To find the share of Al replaced by Ga at which LiAlO2 (P4_12_12) has a density of 2.87 g/cm³ (within 0.07 g/cm³), I ran MACE-MPA-0 calculations in MACE 0.3.16. Calculations can only be done at 0, 25, 50, 75 and 100 %.

I started at 50 %, which gives 3.20 g/cm³. The value is above the target. With a single point the direction is unknown, so I tried 25 % next, which gives 2.86 g/cm³. That result is within the tolerance of the target, which ends the search.